Sought: a crystal, out of 8 films with (100) faces, whose ionisation energy is within 0.040 eV of 5.451 eV. Method: PBEsol. Program: Quantum ESPRESSO 7.5. One candidate per run.

For each candidate, the band gap from earlier calculations is as follows.

\begin{tabular}{lrrr}
\hline
candidate & crystal structure & film & band gap (eV) \\
\hline
Sr2MgWO6(100) & I4/m & 11.1 Å & 1.909 \\
Al2In3P5(100) & I-4m2 & 8.1 Å & 1.144 \\
MgZn3O4(100) & Imm2 & 5.2 Å & 1.359 \\
ScInO3(100) & C2/m & 17.2 Å & 2.106 \\
Zn3Hg2Te5(100) & I-4m2 & 6.6 Å & 0.959 \\
LaNbSi2O8(100) & I-4m2 & 10.3 Å & 2.508 \\
Al2In3As5(100) & Imm2 & 8.4 Å & 1.121 \\
Mg2Ge3O8(100) & – & 10 Å, Mg at the surface & 3.212 \\
\hline
\end{tabular}

For films with (100) faces, earlier results indicate that the ionisation energy is mostly higher when the band gap is larger. This is used to select candidates.

Run 1: Al2In3P5(100), ionisation energy 5.321 eV. Below target, so the next choice is MgZn3O4(100), with a larger band gap of 1.359 eV. It yields 5.410 eV. Too low. Moving to a larger band gap, Sr2MgWO6(100) (1.909 eV) is calculated next and gives 5.474 eV. This crystal satisfies the tolerance for the target value 5.451 eV, which ends the search after three runs.